Finding the biaxial strain in the (001) plane that gives RbKAs2F12 (P-1) the wanted volume per atom

The question here is at which biaxial strain in the (001) plane the volume per atom of RbKAs2F12 (P-1) reaches 15.49 Å³, within 0.03 Å³. I answer it with calculations using PBEsol in the unnamed plane-wave code. Runs are possible only at the following settings: -1.6, -0.8, 0, +0.8 and +1.6 %.

At 0 % the result is 15.19 Å³.

So far the result is too low. It is known that stretching a crystal usually gives it more volume. That points to +0.8 % as the next setting, and it gives 15.34 Å³.

From the last two runs, a linear estimate gives +1.60 %. The closest setting available is +1.6 %, and it gives 15.50 Å³.

The target of 15.49 Å³ is now met within the tolerance, so the search ends after three runs.